The biaxial strain in the (001) plane at which K2TaNbO6 (P4mm) attains a given volume per atom

The task is to find the biaxial strain in the (001) plane that brings the volume per atom of K2TaNbO6 (P4mm) to 12.72 Å³, within 0.02 Å³, with r2SCAN calculations in VASP. Calculations are available only at -2, -1, 0, +1 and +2 %.

The first run, at +2 %, gives 13.15 Å³. It is known that stretching a crystal usually gives it more volume. As the current value is too high, the next run uses +1 % and gives 12.99 Å³.

A linear estimate from the last two runs puts the target near -0.7 %. The closest setting available is -1 %, which gives 12.73 Å³. With this value inside the tolerance, no further runs are needed.